# Volume per atom of BaPtSi3 (I4mm) as a function of biaxial strain in the (001) plane

A target volume per atom of 18.70 Å³, with a tolerance of 0.05 Å³, is set for BaPtSi3 (I4mm). The required biaxial strain in the (001) plane is located by calculations with WC in Quantum ESPRESSO. Calculations can be carried out at -4.5, -3, -1.5 and 0 % and at no other settings.

The first run, at 0 %, gives 19.43 Å³. Because stretching a crystal usually gives it more volume, and the value so far is too high, the search was moved to −1.5 %. A value of 19.07 Å³ was found. A straight line through the last two runs reaches the target at about −3.0 %. The nearest available setting, −3 %, gives 18.71 Å³. With this, 18.70 Å³ is reached within the tolerance, and no further setting is tried.